The strain along [001] under uniaxial stress at which the density of Al4SbAs3 (P-43m) reaches 3.79 g/cm³, within 0.01 g/cm³, is determined from calculations with PBE in VASP 6.6.1. The settings accessible to the calculations are restricted to -3, -1.5, 0, +1.5 and +3 %.

The initial run is performed at 0 % and gives 3.75 g/cm³.
It is known that stretching a crystal usually lowers its density. With the value so far too low, -1.5 % was therefore calculated next, giving 3.77 g/cm³.
A straight line through the last two results reaches the target at about -3.0 %. The nearest available setting, -3 %, gives 3.79 g/cm³.
The target value, 3.79 g/cm³, is thus reached within the tolerance, and the search was stopped.